The aim was to find the biaxial strain in the (010) plane at which the volume per atom of CuHg3S4 (Pmm2) reached 22.29 Å³, within 0.04 Å³. Each run was a PET-OMAD-S calculation in UPET. No runs were possible at settings other than -2, -1, 0, +1 and +2 %.

At +1 %, the first result was 22.95 Å³. The value so far was too high. Since stretching a crystal usually gives it more volume, the next run used −1 %, which gave 22.48 Å³. A linear estimate from the last two runs put the target at about −1.8 %, so the next run was at −2 %, the closest setting available. It gave 22.30 Å³. The result matched the target of 22.29 Å³ within the tolerance, and no further runs were made.